### Biaxial strain in the (001) plane at which GaAlN2 (Pmn2_1) attains the wanted minimum direct gap

At which biaxial strain in the (001) plane does the minimum direct gap of GaAlN2 (Pmn2_1) come to 2.791 eV, within 0.010 eV? This is answered by PBE calculations carried out in VASP 6.6.1. Calculations can be carried out only at -0.8, 0, +0.8 and +1.6 %.

Starting at 0 %, the result is 2.748 eV. Since the result is too low and one run does not show the direction, -0.8 % is tried next. The result is 2.792 eV. With this, 2.791 eV is matched within the tolerance after two runs, and the search is closed. Interpolation between the runs places exactly 2.791 eV at about -0.782 %.